The question taken up next concerns SnSiO4 (Cmmm): which biaxial strain in the (001) plane gives it a minimum direct gap of 4.39 eV, to within 0.01 eV? It is settled by calculations with G0W0@PBE in VASP. Relaxation of the crystal structures had been carried out with PBEsol before the present calculations. Calculations are available at -1.5, -1, -0.5 and 0 % and at no other settings.

The search opens with a run at 0 %, which gives 4.19 eV.

The first run was placed at one end of the range of settings, and its result came out too low. Only settings on one side are left to try, so the search moves to -1 %, which gives 4.39 eV.

The target of 4.39 eV is thereby met within the tolerance, after two runs in all.